Selecting from sheets that contain selenium by electron affinity

This search aims to identify, among 14 sheets that contain selenium, one whose electron affinity equals 4.68 eV within 0.04 eV. The electron affinity of each candidate is computed individually with LDA in PySCF 2.15.1. Structural relaxation had been performed separately, with rev-vdW-DF2, before the values reported here were computed. Values of the band gap from earlier calculations are available for all candidates and are collected below.

```
candidate	form	band gap (eV)
GeSe	4 layers	0.8
PtSnSe2S2	single layer	0.8
Ge2Sb2Se5	single layer	0.6
MoSe2	turned 180°, Se over Se	1.4
Ge2SeS	single layer	1.2
Sb4Te3Se3	2 layers	0.3
WSe2	turned 180°, Se over a hollow	1.5
SnSe	3 layers	0.6
PtSn3Se8	2 layers	0.8
Sn2SeS	single layer	1.1
Sn4TeSe2S	2 layers	0.4
PdPtSe2S2	2 layers	0.8
GeSnSeS	2 layers	0.8
PbSe	2 layers	1.0
```

Earlier results show a trend for sheets that contain selenium: those with a larger band gap mostly have a smaller electron affinity. Candidates are chosen with this in mind.

The first crystal taken up is GeSe, and its electron affinity is found to be 3.91 eV. To bring the result up, a candidate with a smaller band gap is needed. The next calculation is for Sb4Te3Se3, with a band gap of 0.3 eV, and gives 4.68 eV. This crystal is therefore the one sought, and the search ends here.